## Dependence of the minimum direct gap of TaNbO5 (Pm) on biaxial strain in the (001) plane

The question addressed here is at which biaxial strain in the (001) plane the minimum direct gap of TaNbO5 (Pm) reaches 2.217 eV, within 0.020 eV. It is answered by PBEsol calculations in VASP. The set of settings at which runs are possible is limited to 0, +0.8, +1.6 and +2.4 %.

The initial run is made at 0 % and yields 2.452 eV. The search began at an extreme of the available settings. The value obtained there was too high, which leaves only settings on one side. Of these, +0.8 % is taken next and gives 2.204 eV. With this result inside the tolerance, the search ends.